## Target mean nearest-neighbour distance in crystals that contain titanium: a candidate search

The search is for a crystal among 9 crystals that contain titanium whose mean nearest-neighbour distance is 1.669 Å within 0.030 Å. Calculations with MACE-MPA-0 in MACE are done for one candidate at a time.

Values of mean atomic mass are known in advance for all candidates and are shown below.

| candidate | structure | mean atomic mass (u) |
|---|---|---|
| LaTiAlSnO6 | F-43m | 42.8 |
| Ti4In2SiO | P-3m1 | 58.1 |
| TiSiO4 | P2 | 23.3 |
| ZrTi3N4 | P4/mmm | 36.4 |
| Zr2HfTiSi4O16 | C2 | 32.4 |
| HfTi3N4 | Cmmm | 47.3 |
| TiTaWC3 | P3m1 | 74.8 |
| LaYTi2O6 | I-42m | 42.0 |
| LiTi2S4 | spinel | 33.0 |

For crystals that contain titanium, earlier results show that a higher mean atomic mass mostly goes with a larger mean nearest-neighbour distance. This was used to guide the choice.

Starting with TiTaWC3, a value of 2.183 Å is found. To bring the result down, LaTiAlSnO6 was tried, having a lower mean atomic mass of 42.8 u. It gives 2.085 Å. Too high a value is obtained, so the search moves to a lower mean atomic mass. TiSiO4, at 23.3 u, gives 1.684 Å. This crystal is thus the one that was sought, found after three runs.